Calculations (PBEsol, VASP 6.6.1) are used to find at which biaxial strain in the (100) plane the mean nearest-neighbour distance of CoNiB (Aem2) equals 2.079 Å, to within 0.001 Å. Runs are possible only at the following settings: -1.5, -0.75, 0 and +0.75 %.

Run 1, at +0.75 %: 2.101 Å. The value so far is too high. Since stretching a crystal usually moves its atoms apart, the next setting was taken on the side this indicates: −0.75 %, which gave 2.086 Å. The linear estimate is about −1.45 %. Nearest setting: −1.5 %. Result: 2.079 Å. This is within the tolerance, and the search ends.